Calculations with rev-vdW-DF2 in VASP are run on 12 molybdenum vacancies in turn. The aim is a defect formation energy of 6.4 eV. The tolerance is 0.2 eV.

The table below gives the known outward shift of the neighbours of each candidate. The values are taken from earlier calculations.

```
candidate,crystal structure,defect,mean outward shift of neighbours (Å)
WMoTe2S2,P3m1,"Mo vacancy, cell of 23 atoms",-0.05
W2Mo2SeS7,P3m1,"Mo vacancy (site 1 of 2), cell of 35 atoms",0.04
TiMo3S8,P-6m2,"Mo vacancy (site 1 of 2), cell of 35 atoms",0.06
ReMo3S8,Pmm2,"Mo vacancy (site 3 of 3), cell of 23 atoms",-0.03
NbWMo2S8,Pmm2,"Mo vacancy (site 1 of 2), cell of 23 atoms",0.03
VMoTe4,P-6m2,"Mo vacancy, cell of 23 atoms",-0.07
Mo2TeS3,P3m1,"Mo vacancy (next to 3 S and 3 Te), cell of 23 atoms",-0.06
TiMoS4,R3m,"Mo vacancy, cell of 23 atoms",0.08
MoTe2,P6_3/mmc,"Mo vacancy, +2% biaxial strain in the (0001) plane, cell of 23 atoms",-0.04
Mo4Te2SeS5,P3m1,"Mo vacancy (site 4 of 4), cell of 35 atoms",0.03
NbMoSe2S2,P-6m2,"Mo vacancy, cell of 23 atoms",-0.02
WMoTe3Se,P3m1,"Mo vacancy, cell of 23 atoms",-0.03
```

In earlier results for molybdenum vacancies, the outward shift of the neighbours and the defect formation energy mostly rise together. Candidates with a larger outward shift of the neighbours are therefore expected to have a higher defect formation energy. This guides the choice. Candidate one is the Mo vacancy in NbMoSe2S2. It yields 5.0 eV. The value falls short of the target. A crystal with a larger outward shift of the neighbours is chosen next: the Mo vacancy in NbWMo2S8, at 0.03 Å. It gives 6.5 eV. This crystal is the one that was looked for. The search ends here.